Looking for the pressure that gives LiZnAs (half-Heusler) the wanted minimum direct gap

Goal for LiZnAs (half-Heusler): find the pressure at which its minimum direct gap reaches 1.537 eV, within 0.050 eV. We calculate this with r2SCAN+rVV10 in VASP. The available settings are limited to 0, 4, 8, 12 and 16 GPa, and the answer must be sought among these.

Starting point 0 GPa, result 1.261 eV. First run was at the edge of the available settings, and the value fell short. That leaves only settings on one side to try. Running 4 GPa next: 1.572 eV. This falls within the tolerance of the target, and the search ends after two runs.